We search 12 crystals that contain tantalum for a phonon-limited resistivity at 300 K of 16.9 μΩ cm, with a tolerance of 2.0 μΩ cm. Candidates are calculated one by one using r2SCAN in the unnamed code.

The following table gives the Fermi velocity of the candidates, taken from earlier calculations.

| candidate | mean Fermi velocity (×10⁵ m/s) |
|---|---|
| TaIr3 (Cu3Au type) | 6.595 |
| TaNbW2 (F-43m) | 6.900 |
| TaW2 (CdI2 type) | 7.386 |
| TiTaAlW (P4mm) | 2.994 |
| TaMoN (R3m) | 3.695 |
| TaMo2 (I4/mmm) | 8.148 |
| TaAs2 (I4/mmm) | 9.304 |
| TaNb (Cmmm) | 5.546 |
| ZrTaGe2 (P4/mmm) | 4.896 |
| TaSiC2 (R-3m) | 6.951 |
| Ta3In (P4/mmm) | 4.021 |
| HfTaN2 (P-6m2) | 4.981 |

Within crystals that contain tantalum, earlier results show that the phonon-limited resistivity at 300 K is mostly lower when the Fermi velocity is higher. Candidates are chosen with this in mind.

1. For Ta3In, the first candidate, the calculation gives 27.7 μΩ cm.
2. We need a lower value and therefore a higher Fermi velocity. The next candidate, HfTaN2 (4.981 ×10⁵ m/s), yields 28.9 μΩ cm.
3. With HfTaN2 the result got worse, contrary to the rule of thumb. This shows that the Fermi velocity is only a rough guide. We continue. We need a lower value and therefore a higher Fermi velocity. The next candidate, TaNbW2 (6.900 ×10⁵ m/s), yields 7.1 μΩ cm.
4. The last two results, joined by a straight line, point to a Fermi velocity near 6.037 ×10⁵ m/s. Running TaNb, whose Fermi velocity of 5.546 ×10⁵ m/s is the nearest among those left, gives 18.0 μΩ cm.

The search ends with this crystal, which meets the target after four runs.